Searching crystals of space group C2/m for a given Debye temperature

Task: search 12 crystals of space group C2/m for a Debye temperature of 397.6 K within 20.0 K, running r2SCAN in the unnamed plane-wave code for one candidate at a time.

The candidates, with their known mean atomic mass:

| candidate | mean atomic mass (u) |
|---|---|
| FeRu5Sn6 | 106.12 |
| ZnSnO3 | 46.42 |
| Sc4AlInN6 | 33.81 |
| Fe2Ni4Pt3 | 103.52 |
| Mg2VO3 | 24.59 |
| GeSn2Se4 | 89.42 |
| Ca2MgHg3O6 | 66.85 |
| TaCo5 | 79.27 |
| Ca2Mg4Te3S3 | 54.70 |
| V2Cd2O7 | 39.88 |
| ScIn2Cu3O6 | 46.77 |
| Ti2NiS4 | 40.38 |

Use the trend found earlier for crystals of space group C2/m: a higher mean atomic mass mostly means a lower Debye temperature.

First, Sc4AlInN6. Its Debye temperature comes out as 795.0 K. To bring the value down, we choose a higher mean atomic mass. GeSn2Se4 has 89.42 u and gives 202.2 K. A linear estimate places the target at about 71.09 u in mean atomic mass. Of the remaining crystals, Ca2MgHg3O6 (66.85 u) is nearest. Result: 229.8 K. Too low, so the next pick has a lower mean atomic mass: ScIn2Cu3O6, 46.77 u, giving 374.1 K. A straight line through the last two results puts the target at a mean atomic mass of about 43.50 u. Of the crystals left, ZnSnO3 comes nearest (46.42 u), and it gives 411.5 K. This is the crystal sought, found after five runs.